The task is to find the biaxial strain in the (0001) plane at which BiBr3 (P6_322) has a minimum direct gap of 2.51 eV, to within 0.01 eV. The calculations use r2SCAN+D3(BJ) in GPAW. Keep in mind that runs are possible only at -4.5, -3, -1.5 and 0 %.

Our first calculation is at 0 %. It gives 2.53 eV.
With the first run at one end of the range giving too high a value, the search can only continue toward the other end. The next step is -1.5 %, which yields 2.50 eV.
That is within the tolerance, and the search ends here.
By interpolation, the setting for exactly 2.51 eV is about -1.00 %.